**Finding the biaxial strain in the (100) plane that gives Al2SiO5 (Pnma) a target mean nearest-neighbour distance**

For Al2SiO5 (Pnma), we search for the biaxial strain in the (100) plane that gives a mean nearest-neighbour distance of 1.6910 Å within 0.0010 Å, using SevenNet-0 in SevenNet 0.13.0. A run is possible at -3, -1.5, 0, +1.5 and +3 %, and at no setting in between or beyond.

We start at −1.5 % and obtain 1.6842 Å. The value so far is too low. Since stretching a crystal usually moves its atoms apart, the search moves to +1.5 %, which gives 1.6986 Å.

Drawing a straight line through the last two results, we expect the target at about −0.1 %. The run at 0 %, the nearest option, yields 1.6913 Å. With this result inside the tolerance, the search is complete.